# Which of the crystals that contain silver has the wanted band gap

Goal: a band gap of 2.297 eV, to within 0.090 eV. The candidates are 12 crystals that contain silver. PBE+D4 calculations in VASP are run for one at a time. Earlier calculations give the volume per atom of each candidate. The table lists them.

```
candidate  structure  volume per atom (Å³)
AgAuO           Cmme                17.525
AgI           P4/nmm                30.010
KAgI2          P-3m1                34.374
KAgCl2         P-3m1                25.501
Ag3Br2Cl       P-3m1                22.671
MgAg       CsCl type                17.903
BaAg2Se2      I4/mmm                24.275
LiAgBrCl        P3m1                26.244
Zn3Ag          P-6m2                15.020
Li2AgSb      Heusler                16.958
InCuAgAu      P4/mmm                16.718
InAgAu2         Pmm2                18.317
```

A rule from earlier results applies to crystals that contain silver. Those with a larger volume per atom mostly have a larger band gap. So the volume per atom guides the choice. Candidate one is Zn3Ag. Its calculated band gap is 0.000 eV. Too low. We move to a larger volume per atom and pick AgI (30.010 Å³). The result is 1.245 eV. The value is below the target. Next is KAgI2, with a larger volume per atom of 34.374 Å³. It gives 2.274 eV. It meets the tolerance. This crystal is the answer, found after three runs.